**Setting the mean nearest-neighbour distance of MgHgO2 (R-3m) by varying the strain along [0001] under uniaxial stress**

We look for the strain along [0001] under uniaxial stress that brings the mean nearest-neighbour distance of MgHgO2 (R-3m) to 2.017 Å, allowing a tolerance of 0.002 Å. The calculations use vdW-DF-C09 in SIESTA. Calculations are available only at -1.2, 0, +1.2 and +2.4 %, so the answer has to be one of these settings.

At 0 %, the starting point, the result is 2.026 Å. The value so far is too high. Since stretching a crystal usually moves its atoms apart, the next setting to try is -1.2 %, which gives 2.016 Å. This is within the tolerance, so the search ends here.